Worked example: the biaxial strain in the (001) plane at which SiC (zinc blende) reaches a given volume per atom

At what biaxial strain in the (001) plane does the volume per atom of SiC (zinc blende) reach 10.914 Å³, to within 0.030 Å³? We answer this with calculations using PET-OMat-S in UPET. The settings at which a run can be made are 0, +1.5, +3 and +4.5 %, and none besides.

A first calculation at 0 % yields 10.477 Å³.

Our value is too low at this stage. Since stretching a crystal usually gives it more volume, the next setting to try is +3 %, and it gives 10.896 Å³.

The target is reached at +3 %, where the value is 10.896 Å³, after two runs.